# Finding the pressure at which AlGaBN3 (P3m1) reaches a chosen minimum direct gap

The aim here is a minimum direct gap of 4.15 eV for AlGaBN3 (P3m1), accurate to 0.02 eV, and the setting to vary is the pressure. All runs use r2SCAN in VASP 6.6.1. We should keep in mind that runs can only be made at the following settings: 0, 3, 6, 9 and 12 GPa.

At 0 GPa, the starting point, the result is 3.82 eV. The first run used a setting at one end of the available range, and its value came out too low. Only settings on one side remain, so the next run uses 6 GPa. It gives 3.99 eV. From a linear estimate based on the last two runs, the target should lie near 11.6 GPa. The run at 12 GPa, as close as the settings allow, gives 4.14 eV. This result is within the tolerance, so the search is finished.